### Determination of the pressure that gave BaTiSO2 (P4/mmm) the wanted lattice parameter a

At which pressure does the lattice parameter a of BaTiSO2 (P4/mmm) come to 4.064 Å, within 0.003 Å? PBEsol calculations in GPAW were used to find out. The calculations could be set up at 0, 2.5, 5 and 7.5 GPa and at no other settings.

The first run, at 0 GPa, gave 4.085 Å. The last result was too high. The next setting, 5 GPa, was chosen on the side indicated by the fact that pressure usually shortens the lattice parameters. It gave 4.044 Å. The last two runs, joined by a straight line, indicated about 2.6 GPa. At 2.5 GPa, the closest available, the result was 4.063 Å. The result met the target of 4.064 Å within the tolerance, so no further runs were made.